Search over biaxial strain in the (0001) plane for a target minimum direct gap in Al3AsP2 (P3m1)

This search looks for the biaxial strain in the (0001) plane at which Al3AsP2 (P3m1) has a minimum direct gap of 2.537 eV, within 0.020 eV. Each run uses SCAN in GPAW 26.7.0. Runs are available only at 0, +0.8, +1.6 and +2.4 %.

Run one is at +0.8 % and gives 2.810 eV. The result is too high. To learn the direction, a second run is made at 0 %. It gives 2.900 eV. The value moved away from the target. So the next run is at +1.6 %, in the other direction. It gives 2.709 eV. The last two runs, joined by a straight line, point to about +3.04 %. The next run is at +2.4 %, the nearest setting. It gives 2.550 eV. This is within the tolerance of the target, so the search stops.

The following table gives every run from the text above. The rows follow the order of the runs.

| strain (%) | minimum direct gap (eV) |
|---|---|
| 0.8 | 2.810 |
| 0 | 2.900 |
| 1.6 | 2.709 |
| 2.4 | 2.550 |